### Locating the biaxial strain in the (001) plane that sets the band gap of Cd6Te3SeS2 (Cm)

The aim was to find the biaxial strain in the (001) plane that brings the band gap of Cd6Te3SeS2 (Cm) to 0.643 eV, within 0.004 eV. The calculations used PBE+D3 in CP2K 2026.2. The calculations used structures that had previously been relaxed with LDA. The calculations are limited to -2, -1, 0, +1 and +2 %.

We started at +1 % and obtained 0.629 eV.

Since one run alone gives no direction and the value was too low, a second run followed at 0 %. It yielded 0.611 eV.

Drawing a straight line through the last two results gives about +1.8 % for the target. The closest setting available, +2 %, gave 0.642 eV.

This meets the tolerance. In total, the search required three runs.